The task is to find, among 10 crystals that contain indium, one whose mean nearest-neighbour distance is 2.564 Å within 0.006 Å. Calculations use PBE+D4 in CP2K, one crystal at a time.

The candidates and their known mean atomic masses:

<table>
<tr><th>candidate</th><th>mean atomic mass (u)</th></tr>
<tr><td>In2AsP (R3m)</td><td>83.88</td></tr>
<tr><td>GaInSe2 (P-6m2)</td><td>85.62</td></tr>
<tr><td>NaCaIn3P4 (P-43m)</td><td>59.05</td></tr>
<tr><td>InS (R3m)</td><td>73.44</td></tr>
<tr><td>In5AsP4 (I-4m2)</td><td>77.29</td></tr>
<tr><td>In2Se2S (P3m1)</td><td>83.93</td></tr>
<tr><td>GaInTe2 (R3m)</td><td>109.94</td></tr>
<tr><td>Ga2In4Sb3As3 (Amm2)</td><td>99.06</td></tr>
<tr><td>GaInSe2 (P6_3mc)</td><td>85.62</td></tr>
<tr><td>Al2In2SbAs2P (Pmm2)</td><td>73.27</td></tr>
</table>

Guide for crystals that contain indium, from earlier results: a higher mean atomic mass mostly comes with a larger mean nearest-neighbour distance.

Calculated first, GaInTe2 has a mean nearest-neighbour distance of 2.700 Å. Too high. Next comes GaInSe2 (P-6m2), with a lower mean atomic mass of 85.62 u, giving 2.564 Å. That matches the target of 2.564 Å, so this is the crystal sought. The search ends after two runs.